### Which biaxial strain in the (001) plane brings TaAlSiGeO8 (I-4m2) to the desired minimum direct gap

At which biaxial strain in the (001) plane does the minimum direct gap of TaAlSiGeO8 (I-4m2) reach 4.16 eV, within 0.01 eV? To answer this I ran calculations with LDA in VASP. Please keep in mind that the runs are restricted to -0.5, 0, +0.5 and +1 %.

The calculation at 0 %, the first of the series, gave 4.13 eV. This value is too low. As one run does not show which way to go, I tried +0.5 % next, which gave 4.10 eV.

A linear estimate from the last two runs places the target at about -0.50 %. I ran the nearest available setting, -0.5 %, and obtained 4.16 eV. With this result the target is met within the tolerance, after three runs.